Finding the thickness of a film with (11-20) faces at which BP (R-3m) reaches a given surface energy

I looked for the thickness of a film with (11-20) faces at which the surface energy of BP (R-3m) comes to 1.66 J/m², within 0.01 J/m², using SevenNet-l3i5 in SevenNet 0.13.0. The available settings for runs are 4.8, 6.4, 8.1 and 9.7 Å, and no others.

I started at 8.1 Å, which gives 1.62 J/m².
The value lies below the target. To learn which way to go, a second run was made at 9.7 Å, giving 1.58 J/m².
That moved away from the target. Going to the other side, at 6.4 Å, gives 1.65 J/m².
This meets the target of 1.66 J/m² within the tolerance, and the search stops after three runs.